### Screening of crystals of space group Imm2 that contain arsenic for linear thermal expansion coefficient at 300 K

The task is to identify which of 9 crystals of space group Imm2 that contain arsenic has a linear thermal expansion coefficient at 300 K of 4.2 ×10⁻⁶/K, within 0.1 ×10⁻⁶/K. The linear thermal expansion coefficient at 300 K is calculated for one candidate at a time with PBEsol in VASP.

The following table summarises the bulk modulus of the candidates, taken from earlier calculations.

```
candidate,bulk modulus (GPa)
AlGaInAs3,65.2
B3SbAs2,126.9
Al2InAs3,66.6
Ga2InAs3,63.5
In3AsP2,62.8
B3Sb2As,115.5
AlIn2As3,60.9
Ga3AsP2,79.3
Al3AsP2,81.8
```

Among crystals of space group Imm2 that contain arsenic, a higher bulk modulus has in earlier results mostly gone with a smaller linear thermal expansion coefficient at 300 K. The choice of candidates is guided accordingly. Starting with Ga3AsP2, the calculation yields a linear thermal expansion coefficient at 300 K of 5.4 ×10⁻⁶/K. To lower the result, the next crystal has a higher bulk modulus: B3Sb2As, at 115.5 GPa. Its calculation gives 4.4 ×10⁻⁶/K. From a straight line through the previous two results, the target should lie at a bulk modulus of about 122.7 GPa. The nearest remaining crystal, B3SbAs2 at 126.9 GPa, gives 4.2 ×10⁻⁶/K. This is the crystal in question, and no further candidates are examined.